# A screen of crystals that contain indium for a chosen maximum zone-centre phonon frequency without LO shift

We search 11 crystals that contain indium for one with a maximum zone-centre phonon frequency without LO shift of 689.4 cm⁻¹, within 20.0 cm⁻¹, computing candidates one by one with PET-OMat-S in UPET 0.3.1.

Known values of the bulk modulus, taken from earlier calculations, are given for all candidates in the table.

```
candidate          bulk modulus (GPa)
GaIn4Bi2P3 (Imm2)               44.35
TiZnIn2N4 (P-6m2)              134.42
Ga2InSb3 (P3m1)                 39.87
In8Sb3As4N (P3m1)               43.38
LiIn2Ru (Heusler)               90.16
In3Ni2Ag (Cmmm)                 85.22
AlIn2N3 (I-4m2)                139.36
In2BSb2As (I-4m2)               53.83
Y6ScInN8 (P2/m)                156.89
InAs (NiAs type)                55.04
ScAl2InN4 (R-3m)               202.93
```

The choice is guided by earlier results for crystals that contain indium: where the bulk modulus is higher, the maximum zone-centre phonon frequency without LO shift is mostly higher as well.

The first candidate is Ga2InSb3, with a maximum zone-centre phonon frequency without LO shift of 200.7 cm⁻¹. Since the result falls short, the next pick has a higher bulk modulus: ScAl2InN4 at 202.93 GPa, yielding 695.1 cm⁻¹. With this result, the crystal that was looked for is found after two runs.